The task is to find, among 11 crystals of space group P-62m, a crystal with an effective electron mass of 0.55 mₑ within 0.01 mₑ. We calculate one candidate after another with r2SCAN, using VASP. The following table shows the band gap of the candidates, which earlier calculations provide.

```
candidate   band gap (eV)
K5NaSe3              1.63
Rb5NaSe3             1.52
Cs5NaSe3             1.58
Li5AgTe3             0.58
Ba3SrCa2O6           3.14
K5CuSe3              0.88
CsKS2                1.93
K5AgSe3              1.44
KS                   1.82
Zn2SnF6              3.17
Ba3Sr2CaO6           3.15
```

For crystals of space group P-62m, earlier results link a larger band gap to a larger effective electron mass in most cases, and this guides the choice.

For the first candidate, Ba3Sr2CaO6, we obtain 0.65 mₑ. With the result above the target, we turn to a smaller band gap. The candidate CsKS2 has a band gap of 1.93 eV and gives 0.55 mₑ. That is close enough to 0.55 mₑ, and the search ends with this crystal.